For SiGe5N8 (Pm), at which biaxial strain in the (010) plane does the density come to 4.84 g/cm³ within 0.01 g/cm³? This is settled by PBEsol calculations in GPAW. We can run at -0.75, 0, +0.75 and +1.5 % and at no other settings.

First run at +1.5 %: 4.78 g/cm³.

Current result too low. Physically, stretching a crystal usually lowers its density. That points towards +0.75 %, which returns 4.84 g/cm³. This meets the target of 4.84 g/cm³ to within the tolerance, and the search ends.